Among 12 crystals of space group Imm2, we look for one with a maximum zone-centre phonon frequency without LO shift of 340.5 cm⁻¹, within 10.0 cm⁻¹, calculating each candidate separately with PET-MAD-S 1.6+D3(BJ) in UPET. The bulk modulus of each candidate is known from earlier calculations and is listed below.

| candidate | bulk modulus (GPa) |
|---|---|
| Ga3SbAsP | 65 |
| TaNbSb2 | 123 |
| Al3SbAsP | 66 |
| YScInN3 | 185 |
| Al4GaP5 | 82 |
| Al3SbAs2 | 62 |
| TaNbN2 | 299 |
| Zn4HgTe5 | 48 |
| Cd4HgS5 | 61 |
| Be2HgTe2Se | 56 |
| Cd4HgTe4Se | 41 |
| NbReMo2S8 | 58 |

The choice here is guided by earlier results for crystals of space group Imm2: a higher bulk modulus mostly comes with a higher maximum zone-centre phonon frequency without LO shift.

We start with Al4GaP5, which gives 458.5 cm⁻¹.

Since the value is too high, we turn to Zn4HgTe5, with a lower bulk modulus of 48 GPa. The result is 191.4 cm⁻¹.

Next comes Al3SbAsP, whose bulk modulus of 66 GPa is closest to the linear estimate of 67 GPa. Its result is 407.5 cm⁻¹.

A linear estimate based on the last two results points to a bulk modulus of about 60 GPa, and Cd4HgS5, the nearest remaining candidate at 61 GPa, yields 291.8 cm⁻¹.

Too low. A higher bulk modulus should help, so Ga3SbAsP (65 GPa) comes next and yields 340.1 cm⁻¹.

This crystal is the one that was looked for, and the search ends here.